### Searching films with (10-10) faces for a target density of states near the Fermi level

Among 13 films with (10-10) faces, we are looking for a density of states near the Fermi level of 1.32 states/eV per atom, within 0.04 states/eV per atom, calculating one candidate after another with r2SCAN in the unnamed plane-wave code. The table below collects the mean nearest-neighbour distance of each candidate, taken from earlier calculations.

```
candidate          crystal structure                   film  mean nearest-neighbour distance (Å)
CrAg2O2(10-10)                 P-3m1                  5.0 Å                               2.0193
MgSc2N(10-10)               P6_3/mmc                 11.1 Å                               2.4006
Ag2Pd7(10-10)                  P-31m                  8.3 Å                               2.6979
Zr6ZnSb2(10-10)                P-62m                  6.6 Å                               2.8216
Ti3Mo3C2N4(10-10)                  –  7 Å, C at the surface                               2.0768
Nb2N3(10-10)                   P-3m1                 10.4 Å                               1.8142
Nb2Al3Ni(10-10)             P6_3/mmc                 13.3 Å                               2.5727
Ti2GaC(10-10)               P6_3/mmc                 10.5 Å                               2.2395
Ru(10-10)                        hcp                 14.0 Å                               2.6228
Ti3In3Ir2(10-10)               P-62m                  6.3 Å                               2.6049
Cr2N(10-10)                    P-31m                 12.3 Å                               1.8875
ThInNi(10-10)                  P-62m                  6.3 Å                               2.7549
ZnGaAu(10-10)                  P-62m                 18.8 Å                               2.6374
```

In earlier results for films with (10-10) faces, those with a larger mean nearest-neighbour distance have tended to show a higher density of states near the Fermi level, and we use that to choose the next candidate.

Starting with Cr2N(10-10), we get a density of states near the Fermi level of 0.87 states/eV per atom.

Too low. Going to a larger mean nearest-neighbour distance, we tried Ti2GaC(10-10) (2.2395 Å) and got 0.60 states/eV per atom.

For Ti2GaC(10-10) the result moved away from the target, which shows that the mean nearest-neighbour distance alone does not settle it. The search continues. To bring the value up to the target, we chose a crystal with a larger mean nearest-neighbour distance, namely Zr6ZnSb2(10-10) at 2.8216 Å. The result is 1.34 states/eV per atom.

With that, we have found the crystal we wanted, and no further candidates need checking.